Finding the biaxial strain in the (001) plane that gives GaAs (zinc blende) a target strain normal to the plane

This section searches for the biaxial strain in the (001) plane at which GaAs (zinc blende) has a strain normal to the plane of -2.671 %, within 0.300 %. The runs use PBEsol in VASP 6.6.1. No values are stored for settings other than -3, -1.5, +1.5 and +3 %.

The first run, at +1.5 %, gives -1.360 %.

So far the result is too high, and a crystal that is stretched in a plane usually gets thinner across it. This points to +3 % as the next setting. It gives -2.738 %.

This is within the tolerance, so the search ends here.

The value of -2.671 % itself would fall at about +2.93 %, by interpolation between the runs.